Target for this search: an effective hole mass of 0.66 mₑ, within 0.05 mₑ, among 14 crystals of space group Pm. Candidates are calculated in turn with PBEsol in VASP.

Each candidate's band gap, taken from earlier calculations, appears in the following table.

| candidate | band gap (eV) |
|---|---|
| Zn2Pb6Se5S3 | 0.496 |
| Y2Al3Ga3N8 | 2.263 |
| CdPbTeSO6 | 2.173 |
| MgCdCu4Si2Se8 | 0.592 |
| Al3GaSb2AsP | 0.725 |
| Si3CN4 | 0.788 |
| MgZnSn2O4 | 1.415 |
| ZnSiH2O4 | 3.265 |
| Sr4Ca4Ge3Sn | 0.357 |
| Cd2SeS | 0.674 |
| Al2AsP | 1.178 |
| Li4H8I3ClO4 | 3.522 |
| Mg2ZnCdSe4 | 1.331 |
| Sc3Al3B2N8 | 1.925 |

In earlier results for crystals of space group Pm, band gap and effective hole mass mostly rise together: a larger band gap goes with a larger effective hole mass. This guides the choice.

1. For the first candidate, Sr4Ca4Ge3Sn, the effective hole mass comes out at 0.38 mₑ.
2. Since the result is too low, Si3CN4 is chosen next for its larger band gap of 0.788 eV, and it gives 0.59 mₑ.
3. The value lies below the target. A candidate with a larger band gap is needed. Al2AsP, at 1.178 eV, gives 0.29 mₑ.
4. This moved away from the target. Clearly band gap is not the only factor, as Al2AsP shows, and the search continues. Since the result is too low, CdPbTeSO6 is chosen next for its larger band gap of 2.173 eV, and it gives 1.24 mₑ.
5. Next, MgZnSn2O4 is chosen, since its band gap of 1.415 eV lies nearest to the 1.566 eV given by a straight line through the last two results. It gives 0.64 mₑ.

This crystal is the one that was looked for, and the search ends here.